### Selecting from crystals of space group P4/mmm by Young's modulus

Using LDA in VASP 6.6.1, candidates from 11 crystals of space group P4/mmm are calculated one after another until one has a Young's modulus of 269.0 GPa, within 10.0 GPa.

For each candidate, the volume per atom from earlier calculations is as follows.

```
candidate  volume per atom (Å³)
Ba2HfPbO6                 14.62
La2ScAlO6                 11.64
ScGaN2                    10.21
Ca2TeSe                   27.39
BaNbSO2                   16.32
NiIr3                     13.04
K2TaNbSe6                 25.19
Fe3Co2Ni                  10.57
NiIrSi4                   13.98
Ca2TaAlO6                 11.27
BaHf2PbO6                 13.80
```

Among crystals of space group P4/mmm, a larger volume per atom has mostly gone with a lower Young's modulus in earlier results, and the choice follows this. The search starts with BaNbSO2, which gives 188.6 GPa. Too low. Next comes NiIr3, with a smaller volume per atom of 13.04 Å³, giving 504.0 GPa. Joining the last two results by a straight line points to a volume per atom of about 15.48 Å³. Among the rest, Ba2HfPbO6, at 14.62 Å³, is closest. Its result is 230.2 GPa. A straight line through the last two results puts the target at a volume per atom of about 14.40 Å³. Of those left, NiIrSi4 comes nearest (13.98 Å³) and gives 149.5 GPa. The rule of thumb fails for NiIrSi4, whose result moved off target. Since volume per atom is not all that counts, more candidates follow. To bring the value up, BaHf2PbO6 follows, whose volume per atom of 13.80 Å³ is smaller. Result: 262.3 GPa. This is the crystal that was sought, and the search ends.